The ionisation energy of films that contain potassium and the choice of one crystal to match a target

Out of 14 films that contain potassium, the aim was to find one with an ionisation energy of 4.700 eV, allowing 0.080 eV. Candidates were calculated one after another with PBE in VASP 6.6.1.

Before the search, we gathered the band gap of each candidate from earlier calculations:

```
candidate       crystal structure                     film  band gap (eV)
RbKLa2Te4(010)               C2/m                    4.7 Å            2.4
KNa2TlH4(110)                   –  10 Å, Tl at the surface            1.9
K5BrCl4(11-20)               R-3m                    9.1 Å            4.0
KAg3Se2(110)                 C2/m                    4.2 Å            2.1
KYS2(11-20)                  R-3m                    4.0 Å            3.0
RbKAu2(110)               Heusler                   11.6 Å            0.7
KGdSeO(11-20)                 R3m                    5.8 Å            1.6
CsK2I3(110)                     –   10 Å, K at the surface            2.9
CsKF2(110)                 P4/mmm                    5.8 Å            4.3
K4ZnP2(11-20)                R-3m                   11.3 Å            0.6
CsKTe3(110)                Cmc2_1                    6.9 Å            1.1
Rb2KScH6(110)               Fm-3m                   13.0 Å            2.7
KNaSe(001)                   Pnma                    8.8 Å            1.8
K4NaCl5(100)                 C2/m                   12.8 Å            3.7
```

The choice was guided by earlier results for films that contain potassium: among them, a larger band gap mostly came with a higher ionisation energy.

The search started with KYS2(11-20). Its ionisation energy was 5.335 eV. Being too high, the result led to the choice of KAg3Se2(110), a crystal with a smaller band gap of 2.1 eV, which yielded 4.753 eV. This crystal met the target within the tolerance, and the search ended after two runs.